Zr2HfSnO8 (Amm2): adjusting biaxial strain in the (010) plane to obtain a required strain normal to the plane

At which biaxial strain in the (010) plane does the strain normal to the plane of Zr2HfSnO8 (Amm2) reach 1.0 %, within 0.1 %? This is determined here through CHGNet 0.3.0 calculations in the chgnet package. The runs were restricted to -1, -0.5, +0.5 and +1 %, and no other settings can be evaluated.

The run at +0.5 % returns −0.5 %.
At this stage the result is too low. It is known that a crystal that is stretched in a plane usually gets thinner across it. The search therefore moves to −0.5 %, where the value is 0.5 %.
On a linear estimate from the last two runs, about −1.00 % is required. The run at −1 %, closest to this, gives 0.9 %.
The target is thereby reached within the tolerance, which ends the search after a total of three runs.